# Biaxial strain in the (100) plane needed for a given volume per atom in NbN (I4_1md)

Goal: find the biaxial strain in the (100) plane at which the volume per atom of NbN (I4_1md) reaches 10.808 Å³, within 0.030 Å³. Calculations with PET-OMat-S in UPET. Only -2, -1, 0, +1 and +2 % are open for calculation.

First run at 0 % gives 11.125 Å³. As stretching a crystal usually gives it more volume, a value that is too high calls for a step toward -2 %. That run gives 10.800 Å³. Close enough to the target of 10.808 Å³. Search finished.